The target is a transverse strain of −0.253 % ± 0.030 % for Sn (I4_1/amd). The strain along [001] under uniaxial stress is varied, and each setting is evaluated with PBEsol in VASP. Only the settings -1, -0.5, +0.5 and +1 % can be used for the runs.

At −1 %, the first calculation yielded 0.255 %.

Because a crystal that is stretched in one direction usually shrinks across it, a result that is too high indicates on which side the next setting lies. +0.5 % was therefore run, giving −0.134 %.

From a straight line through the last two points, the target is expected at approximately +0.96 %, so the nearest available setting, +1 %, was used next, giving −0.256 %.

This lies within the tolerance, and the search was completed.